Finding a wanted estimated Vickers hardness among crystals that contain germanium

In this section I look among 11 crystals that contain germanium for one whose estimated Vickers hardness is 19.6 GPa, to within 0.1 GPa. Each candidate was calculated in turn with GFN1-xTB, using tblite 0.8.0. I begin with the bulk modulus of the candidates, known from earlier calculations and given in the table below.

| candidate | structure | bulk modulus (GPa) |
|---|---|---|
| Si6Ge5Sn | Cm | 76.0 |
| SiGe | Pm | 76.7 |
| Si2Ge3C | P3m1 | 90.6 |
| Si4GeSn | C222 | 78.4 |
| Si2Ge3Sn | P3m1 | 68.8 |
| Si3Ge4Sn3 | R3m | 64.2 |
| Si3Ge7 | Cm | 74.4 |
| Si4Ge7Sn3 | R3m | 66.4 |
| Si4GeC5 | R3m | 196.4 |
| Si5Ge3Sn2 | R3m | 71.9 |
| Ge7Sn | Cm | 67.9 |

Earlier results for crystals that contain germanium show that those with a higher bulk modulus mostly have a higher estimated Vickers hardness. I use this to guide the choice of the next candidate.

1. The search starts with Si2Ge3C. Its estimated Vickers hardness is 3.9 GPa.
2. Since the value falls short of the target, the next candidate should have a higher bulk modulus. I chose Si4GeC5 (196.4 GPa) and obtained 19.6 GPa.

I thus arrive at Si4GeC5, whose value of 19.6 GPa meets the target of 19.6 GPa.